At what biaxial strain in the (001) plane does the volume per atom of NbWMoSi6 (Fmm2) reach 14.5 Å³, to within 0.1 Å³? We answer this with PBE calculations in Quantum ESPRESSO. Since calculations could be done at -2.4, -1.2, 0, +1.2 and +2.4 % only, the question must be answered among these values.

The search opens with a run at 0 %, which gives 14.0 Å³. Because stretching a crystal usually gives it more volume and the current value is too low, the search moves to +2.4 %. The result there is 14.6 Å³.

Since this is within the tolerance of the target value, the search is complete after two runs. Interpolation between the calculated points puts the setting for exactly 14.5 Å³ at about +2.00 %.